Which share of Mo replaced by Hf gives WMo3Se8 (Pmm2) the formation energy we want?

I want the formation energy of WMo3Se8 (Pmm2) to come to -0.9421 eV/atom, within 0.0100 eV/atom, and I search for the share of Mo replaced by Hf that achieves this with PBE+D3(BJ) calculations in GPAW 26.7.0. Keep in mind that the calculations cover just 0, 33.3, 66.7 and 100 %. Values in between were not computed.

My first run, at 66.7 %, gives -0.7942 eV/atom. I am above the target and do not yet know in which direction to go. At 100 % I get -0.9455 eV/atom.

Close enough: the search finishes here, after two runs in total. Exactly -0.9421 eV/atom would lie at about 99.3 %, interpolating between the runs.